## Tuning the volume per atom of Mn3Ni2Si (Fd-3m) by biaxial strain in the (001) plane

Here we look for the biaxial strain in the (001) plane at which the volume per atom of Mn3Ni2Si (Fd-3m) equals 12.543 Å³, within 0.010 Å³, based on MACE-MPA-0 calculations in MACE 0.3.16. Runs are available only at the following settings: 0, +0.5, +1 and +1.5 %.

The search starts at 0 %, which gives 12.510 Å³.

The value so far is too low. Since stretching a crystal usually gives it more volume, the next setting to try is +1 %, and it gives 12.666 Å³.

The target lies between the results at 0 % and +1 %, so the next run is at +0.5 %, between the two. It gives 12.582 Å³.

Between 0 % and +0.5 % there is no available setting, and neither of them comes within the tolerance of the target. The target, 12.543 Å³, still lies between their two results. The closer of the pair is 0 %, at 12.510 Å³, and a straight-line estimate places the target at about +0.23 %.